The aim is to identify the biaxial strain in the (001) plane for which BiSCl (Pnma) exhibits a minimum direct gap of 2.277 eV within 0.006 eV. The calculations employ r2SCAN+D3(BJ) as implemented in VASP. Runs could be performed exclusively at -1, -0.5, 0, +0.5 and +1 %, and no intermediate settings were considered.

The first run, at -0.5 %, gives 2.291 eV.

This value is too high, and since a single run does not indicate the direction of change, a second run is made at 0 %. It gives 2.259 eV.

With the target of 2.277 eV falling between the results for -0.5 % and 0 %, and no further setting available between them, the search ends without a result inside the tolerance. The nearest value, 2.291 eV, is obtained for -0.5 %. By linear interpolation, the target would correspond to approximately -0.28 %.